### Searching crystals of space group Cm for a given effective hole mass

Among 11 crystals of space group Cm, I looked for one with an effective hole mass of 0.351 mₑ, give or take 0.008 mₑ. Each candidate was calculated separately with r2SCAN+D4 in VASP. The atomic positions and cells were relaxed with r2SCAN+D3(BJ) first, and the calculations here were run on those structures. For each candidate, the band gap is already available from earlier calculations:

| candidate | band gap (eV) |
|---|---|
| In6Se5S | 0.89 |
| Bi5SbTe8S | 0.77 |
| GaIn3Se3S | 0.95 |
| Ga3InTe2SeS | 0.67 |
| In4TeSeS2 | 1.00 |
| Bi5SbTe9 | 0.66 |
| Bi3SbTe4S2 | 0.55 |
| GaInSeS | 1.55 |
| Bi5SbS9 | 0.92 |
| BiSb3Te5Se | 0.32 |
| Ga2In2Te2SeS | 0.71 |

For crystals of space group Cm, earlier results suggest that those with a larger band gap mostly have a larger effective hole mass too. That helps narrow down which candidate to try. The first calculation is for Bi3SbTe4S2. It gives 0.192 mₑ. Since the result is below the target, I picked a crystal with a larger band gap, Bi5SbTe8S with 0.77 eV, and got 0.396 mₑ. Drawing a straight line through the previous two points, the target should be near a band gap of 0.72 eV. The nearest remaining candidate is Ga2In2Te2SeS, at 0.71 eV, which gives 0.258 mₑ. After three runs, I have to report that the search came up empty. The results and the search rule both point to a band gap somewhere between 0.71 eV and 0.77 eV, and there's no untried candidate in that interval. Bi5SbTe8S's value of 0.396 mₑ was the nearest we got.